Search among crystals of two elements for a target maximum atomic spin moment

Here, 9 crystals of two elements are candidates, and the task is to find one whose maximum atomic spin moment is 2.172 μB, within 0.070 μB. Maximum atomic spin moment is calculated for each in turn with PBE in ABINIT 10.8.3.

Each candidate's density of states near the Fermi level, known from earlier calculations, is given in the following table.

| candidate | structure | DOS within 0.2 eV of the Fermi level (states/eV per atom) |
|---|---|---|
| Fe2Ni | cubic Laves | 0.8 |
| Ce3Al | P6_3/mmc | 3.4 |
| TiAu | Pmma | 0.8 |
| FeGe | P2_13 | 0.9 |
| CoRh | CsCl type | 1.4 |
| GaFe3 | Cu3Au type | 0.4 |
| CoRh | WC type | 1.1 |
| CrPb | NiAs type | 0.8 |
| VFe | CsCl type | 1.2 |

The choice is guided by earlier results for crystals of two elements: those with a higher density of states near the Fermi level mostly have a smaller maximum atomic spin moment.

The first candidate is CrPb, with a maximum atomic spin moment of 3.123 μB. Too high. Next comes CoRh (CsCl type), whose density of states near the Fermi level is higher at 1.4 states/eV per atom, and it gives 2.138 μB. The search is complete, since this crystal's result is within the tolerance.